We search 11 crystals that contain nitrogen for an elastic constant C44 of 129.3 GPa, within 5.0 GPa. Each candidate is calculated in turn with PET-OMat-S in UPET.

Earlier calculations provide the formation energy for all candidates. They are listed here.

```
candidate,structure,formation energy (eV/atom)
TaCrN2,P-6,-0.71
Al2GaInN4,P-42m,-0.79
Li12ReMoN8,P-4m2,-0.75
WN,WC type,-0.21
Mg4MnN4,P-43m,-0.14
TaMo5N6,P-6m2,-0.52
TaMo2CN2,P3m1,-0.55
Ta2Mo4CN5,P3m1,-0.54
AlIn2P2N,P3m1,-0.17
Hf2TiCN2,P3m1,-1.54
Al2TeN,R-3m,-0.05
```

Earlier data on crystals that contain nitrogen show a trend. A higher formation energy mostly comes with a lower elastic constant C44. Mg4MnN4 is calculated first. The elastic constant C44 is 37.8 GPa. This is too low. A crystal with a lower formation energy is next: TaCrN2, with −0.71 eV/atom. It gives 111.1 GPa. The linear estimate for the formation energy is about −0.85 eV/atom. Al2GaInN4 comes closest among the remaining candidates, at −0.79 eV/atom. Result: 131.2 GPa. This crystal matches the target. No further candidates are needed.